## A search over crystals of space group P2 for a chosen value of minimum direct gap

Among 10 crystals of space group P2, we look for one with a minimum direct gap of 1.752 eV, within 0.070 eV. The minimum direct gap is calculated with LDA in GPAW for one candidate after another. The atomic positions and cell shapes come from an earlier relaxation with PBE+D3(BJ). The table below lists the mean atomic mass of each candidate, which is already known.

| candidate | mean atomic mass (u) |
|---|---|
| ZrHfI4Cl4 | 92 |
| ZrSnCl8 | 49 |
| ZrHfBr4Cl4 | 73 |
| ZrTiCl8 | 42 |
| HfTiI8 | 124 |
| HfTiCl8 | 51 |
| ZrHfCl8 | 55 |
| HfTiF8 | 38 |
| ScTaCl8 | 51 |
| HfSnCl8 | 58 |

We let earlier results for crystals of space group P2 guide the choice. In those, a higher mean atomic mass mostly came with a smaller minimum direct gap.

We begin with ZrHfCl8, for which the calculation gives 3.490 eV. Since we are above the target, we choose a crystal with a higher mean atomic mass. ZrHfI4Cl4, at 92 u, gives 1.854 eV. The value lies above the target. Moving to a higher mean atomic mass, we calculate HfTiI8, whose mean atomic mass is 124 u, and get 1.043 eV. With three runs completed, the search has found nothing, and it is worth seeing why it stops. The rule guiding the search, applied to the results so far, calls for a mean atomic mass between 92 u and 124 u when aiming at 1.752 eV. No untried candidate falls between those values. The closest we came was 1.854 eV, for ZrHfI4Cl4.